The task is to find the biaxial strain in the (001) plane at which BiSbSeO2 (Cmmm) has a density of 8.49 g/cm³. A result within 0.01 g/cm³ counts. We use MS1 in VASP. The answer must come from the settings we can actually run. Those are -2.25, -1.5, -0.75 and 0 %, and only those.

The first run is at 0 %. It gives 8.21 g/cm³.

We are too low at the moment. Recall that stretching a crystal usually lowers its density. This points us to −0.75 %, which gives 8.31 g/cm³.

A linear estimate from the last two runs puts the target near −2.10 %. We take the closest setting we have, −2.25 %. The result is 8.49 g/cm³.

The result lies within the tolerance. The search is over after three runs.